At what biaxial strain in the plane normal to [001] does the band gap of SiO2 (rutile) reach 5.09 eV, to within 0.02 eV? We answer this with calculations using PBEsol in the unnamed plane-wave code. The settings at which a run can be made are 0, +0.6, +1.2, +1.8, +2.4 and +3 %, and none besides.

The opening run is made at +3 %, and it returns 4.92 eV. With the first run made at a limit of the range and its value too low, settings on only one side are left for consideration. +2.4 % is selected next. The result is 5.00 eV.

From a linear estimate, about +1.73 % should hit the target. The closest available setting is +1.8 %, and its result is 5.08 eV. We are within the tolerance, so the search is complete.

Below, the runs just described are set out in the order in which they were carried out.

```
strain (%),band gap (eV)
3,4.92
2.4,5.00
1.8,5.08
```